Finding a wanted density within crystals that contain silicon

The target was a density of 4.9 g/cm³, within 0.3 g/cm³, among 9 crystals that contain silicon. Calculations used PBEsol in VASP 6.6.1, one candidate at a time. The mean atomic mass of each candidate was already known and is listed below.

```
candidate    structure  mean atomic mass (u)
Ti3SiO8             Pm                 24.97
ZrHfNiSi2        I-4m2                 76.92
HfCo6Si3Ge3      P-6m2                 64.17
SrSi2           P6/mmm                 47.93
Mg6Si2SO          C2/m                 25.01
TiCo6SiGe5        P6mm                 60.98
HfV2Si3           Cmmm                 60.77
Ta3SiC4          P-43m                 77.37
Ru2SiGe         Pmc2_1                 75.71
```

Earlier data on crystals that contain silicon linked a higher mean atomic mass with a higher density in most cases. This relation, limited to crystals that contain silicon, directed the search. The first calculation, for Ti3SiO8, returned 2.7 g/cm³. Below target, so the search moved to a higher mean atomic mass: SrSi2 (47.93 u) gave 3.6 g/cm³. Since the value fell short of the target, HfV2Si3 was chosen for its higher mean atomic mass of 60.77 u. Its result was 7.2 g/cm³. The search ended without a match. Based on the results so far and the rule that guided the search, the wanted crystal was expected to have a mean atomic mass between 47.93 u and 60.77 u, but no untried candidate fell in that range. The closest result was that of SrSi2, at 3.6 g/cm³.